### Finding the biaxial strain in the (001) plane that gives HfTiCN (P4/mmm) a chosen Fermi velocity

For HfTiCN (P4/mmm) I look for the biaxial strain in the (001) plane at which the Fermi velocity comes to 6.984 ×10⁵ m/s, within 0.007 ×10⁵ m/s, using r2SCAN calculations in VASP. These values rest on structures that had already been relaxed, using PBE rather than the present method. Keep in mind that the only settings I am able to compute are 0, +0.5, +1 and +1.5 %.

At 0 % I obtain 7.082 ×10⁵ m/s. My first run used a setting at one end of the range, and the value came out too high. That leaves settings on one side only, so I try +1 % next, which gives 6.983 ×10⁵ m/s. That is within the tolerance, so I stop here.